**Search over biaxial strain in the (001) plane for a target mean nearest-neighbour distance of W2MoSi6 (C2/m)**

This search looks for the biaxial strain in the (001) plane that gives W2MoSi6 (C2/m) a mean nearest-neighbour distance of 2.6041 Å ± 0.0020 Å. The runs are made with PET-MAD-S 1.6 in UPET. Results can be obtained at -0.75, 0, +0.75 and +1.5 % only.

The search begins at 0 %, which gives 2.5845 Å. So far the value is too low. It is known that stretching a crystal usually moves its atoms apart. This points to +1.5 % as the next setting. The result is 2.6030 Å. This is within the tolerance of the target. The search ends with two runs in total.